The aim here is to find the strain along [001] under uniaxial stress at which the volume per atom of MoP2 (C2/m) comes to 14.814 Å³, within 0.020 Å³. Each step is an r2SCAN+SOC calculation run in the unnamed plane-wave code. Since calculations could be done at -2.4, -1.2, 0, +1.2 and +2.4 % only, the question must be answered among these values.

The first run, at 0 %, gives 14.638 Å³.

+2.4 % is the next choice: the value is too low, and stretching a crystal usually gives it more volume. It yields 14.817 Å³.

That is close enough to 14.814 Å³, and the search stops after two runs.

For the record, interpolating between the runs gives about +2.36 % as the setting for exactly 14.814 Å³.